Finding the biaxial strain in the (010) plane at which Cu4P2O9 (P-1) reaches a set in-plane stress

Problem: at which biaxial strain in the (010) plane does the in-plane stress of Cu4P2O9 (P-1) reach 2.73 GPa, within 0.30 GPa? Calculations with PBE in the unnamed plane-wave code answer this. Only the following settings are available: -1.6, -0.8, +0.8 and +1.6 %.

Starting at −1.6 %, the result is −2.79 GPa. Next step: +0.8 %, chosen because the value is too low and more stretching needs more tensile stress. This run gives 1.32 GPa. The straight line through the last two points meets the target near +1.62 %. Next, then, is +1.6 %, with 2.59 GPa. That result is close enough to the target of 2.73 GPa, and the search stops after three runs.